Which biaxial strain in the (110) plane gives ZrO2 (P4_2/nmc) a maximum zone-centre phonon frequency without LO shift of 628 cm⁻¹? A deviation of up to 4 cm⁻¹ is accepted. The maximum zone-centre phonon frequency without LO shift is calculated with PBE in VASP. Only -3, -1.5, 0, +1.5 and +3 % are open to calculation.

At -1.5 %, the result is 639 cm⁻¹. The result lies above the target. Which way to move is not yet clear, so a second run follows at +1.5 %. It gives 609 cm⁻¹. A straight line through the last two runs reaches the target near -0.4 %. The nearest available setting is 0 %, which gives 621 cm⁻¹. Between -1.5 % and 0 % there is no further setting to try. Their results enclose 628 cm⁻¹ but lie outside the tolerance. 0 % comes closest, with 621 cm⁻¹. Interpolating gives roughly -0.6 %.